**Searching crystals of space group Pmm2 for a chosen transverse speed of sound**

Our target is a transverse speed of sound of 2.148 km/s, with a tolerance of 0.100 km/s, somewhere among 11 crystals of space group Pmm2. We calculate the candidates one by one with PET-OMat-S in UPET.

Earlier calculations give the mean nearest-neighbour distance of each candidate, listed in the table below.

\begin{tabular}{lr}
\hline
candidate & mean nearest-neighbour distance (Å) \\
\hline
Mn2FeCo & 2.4251 \\
Nb7MoN8 & 2.2072 \\
Ga4SbAs2P & 2.4655 \\
TiWSiC & 2.2873 \\
TiAlCu6 & 2.5583 \\
MnFePdPt & 2.6942 \\
MnFeNi5Ru & 2.5004 \\
Fe2Ni4PtIr & 2.5216 \\
Fe3Ni4Pd2Pt3 & 2.5743 \\
TiNb3N4 & 2.1944 \\
In4Sb3P & 2.7348 \\
\hline
\end{tabular}

To choose the next candidate, the workflow relies on earlier results for crystals of space group Pmm2: in these, a larger mean nearest-neighbour distance mostly comes with a lower transverse speed of sound.

The first candidate is MnFeNi5Ru, and its transverse speed of sound comes out as 3.182 km/s.

The target lies below this result, so the search continues with MnFePdPt, which has a larger mean nearest-neighbour distance of 2.6942 Å. It yields 2.436 km/s.

The result is above the target. We move to a crystal with a larger mean nearest-neighbour distance, In4Sb3P at 2.7348 Å, and obtain 1.998 km/s.

The search ends here without a match. Judging from the results so far and the rule that guided the search, the crystal we want should have a mean nearest-neighbour distance between 2.6942 Å and 2.7348 Å, but none of the untried candidates falls in that range. The closest result was that of In4Sb3P, at 1.998 km/s.